The surface energy of 14 films with (001) faces is calculated one by one with SevenNet-0+D3(BJ) in SevenNet 0.13.0 until one comes to 1.3 J/m² within 0.1 J/m². Earlier calculations give the mean nearest-neighbour distance of each candidate, listed below.

```
candidate     crystal structure    film  mean nearest-neighbour distance (Å)
MgZnO2(001)            I4_1/amd   8.6 Å                                 2.10
GeSnO4(001)              P2_1/c  10.3 Å                                 1.90
Mg2ZnO3(001)               Immm   9.1 Å                                 2.05
RhAsTe(001)               P2_13   9.2 Å                                 2.48
TiSiO4(001)                P2/c   4.5 Å                                 1.74
ScNbO4(001)                P2/c   7.6 Å                                 1.94
GeO2(001)                rutile   4.3 Å                                 1.79
NaCO2(001)               P2_1/c  15.6 Å                                 1.53
BeO(001)               P4_2/mnm  12.1 Å                                 1.59
TaNO(001)                P2_1/c   5.1 Å                                 1.92
ScTaO4(001)                P2/c   7.7 Å                                 1.93
ReTeS(001)                F-43m  10.2 Å                                 2.46
SiO2(001)                  C2/c  13.7 Å                                 1.60
ZrO2(001)              I4_1/amd   8.1 Å                                 2.09
```

The candidates are films with (001) faces. Earlier results for films with (001) faces indicate that a larger mean nearest-neighbour distance mostly comes with a lower surface energy, and this guides which candidate is tried. Starting with ReTeS(001), the calculated surface energy is 0.6 J/m². This is too low, so a crystal with a smaller mean nearest-neighbour distance is next: Mg2ZnO3(001), with 2.05 Å. It gives 2.5 J/m². The next candidate, MgZnO2(001), has a larger mean nearest-neighbour distance of 2.10 Å and gives 1.1 J/m². Too low: the search moves to a smaller mean nearest-neighbour distance, choosing ZrO2(001) (2.09 Å). The result is 1.3 J/m². This crystal is the one sought, and the search ends after four runs.